Adjustment of share of S replaced by Se to reach a set lattice parameter a for GeS (R3m)

Calculations with rVV10 in VASP were used to find at which share of S replaced by Se the lattice parameter a of GeS (R3m) came to 3.891 Å, within 0.009 Å. Calculations could be carried out only at 0, 25, 50, 75 and 100 %.

Starting at 50 %, the calculation returned 3.933 Å. With the result too high and no direction yet known, the next run was placed at 100 %. It gave 4.019 Å.

The straight line through the two most recent results crossed the target near 26 %. At 25 %, the nearest available setting, the result was 3.888 Å. This was within the tolerance, and the search ended.

All runs were recorded in the table below, in the order in which they were carried out.

```
share replaced (%),a (Å)
50,3.933
100,4.019
25,3.888
```